## Progress on a search of crystals of space group P-4m2 that contain arsenic by volume per atom

We are looking for a crystal among 10 crystals of space group P-4m2 that contain arsenic whose volume per atom is 25.4 Å³, to within 0.2 Å³. Each candidate is calculated with SCAN in VASP, one after the other. The following table lists the mean atomic mass of each candidate, known before the search.

| candidate | mean atomic mass (u) |
|---|---|
| Sb2AsN | 83.11 |
| In2AsN | 79.64 |
| GaInAs2 | 83.60 |
| In2AsP | 83.88 |
| Ga2AsP | 61.34 |
| Ga2SbAs | 84.03 |
| Al2SbAs | 62.66 |
| B2AsN | 27.64 |
| In2SbAs | 106.58 |
| Ga3InAs4 | 77.96 |

A useful guide comes from earlier results for crystals of space group P-4m2 that contain arsenic: where the mean atomic mass is higher, the volume per atom is mostly larger as well.

The first candidate is Sb2AsN, and its volume per atom comes out as 24.3 Å³. The result is below the target, which points to a crystal with a higher mean atomic mass. Next is In2AsP (83.88 u), giving 26.9 Å³. Since the value is too high, we picked GaInAs2, which has a lower mean atomic mass of 83.60 u. The result is 25.5 Å³. This is within the tolerance, so this crystal is the one sought.